# Tuning the uniaxial stress of Si3GeC4 (P3m1) by strain along [0001] under uniaxial stress

Calculations (PBEsol, Quantum ESPRESSO) are used to find at which strain along [0001] under uniaxial stress the uniaxial stress of Si3GeC4 (P3m1) equals 7.666 GPa, to within 0.800 GPa. Calculations can be carried out at -1.5, -0.75, +0.75 and +1.5 % and at no other settings.

The search begins at -1.5 %, which gives -7.765 GPa. Because more stretching needs more tensile stress, and the value obtained so far is too low, the search was moved to -0.75 %. This run gave -3.826 GPa.

The linear estimate is about +1.44 %. Nearest setting: +1.5 %. Result: 7.441 GPa. The result lies within the tolerance of the target, so the search was ended after three runs.